Using VASP with LDA, we calculate the band gap of 13 crystals of space group Cm that contain oxygen one at a time, until one reaches 2.208 eV within 0.100 eV. The structures had been relaxed beforehand with r2SCAN. The candidates and their known mean atomic masses are as follows.

```
candidate	mean atomic mass (u)
BaSrAs2O6	47
Sc2GeSnO7	36
Y2HfGeO7	49
HfSnO4	60
Zn3Al2SnO8	35
HfTiO4	48
ScAl2InO6	31
BaSrBi2O6	74
La4C4SO3	57
YAl2InO6	35
Sc2TiSnO7	33
BaSrP2O6	38
La2C2SO	58
```

Among crystals of space group Cm that contain oxygen, a higher mean atomic mass has mostly gone with a smaller band gap in earlier results, and the search uses this as a guide. We start with Sc2GeSnO7, which gives 3.535 eV. Too high. Moving to a higher mean atomic mass, we try Y2HfGeO7 (49 u) and get 2.240 eV. That matches the target of 2.208 eV, and the search among crystals stops here.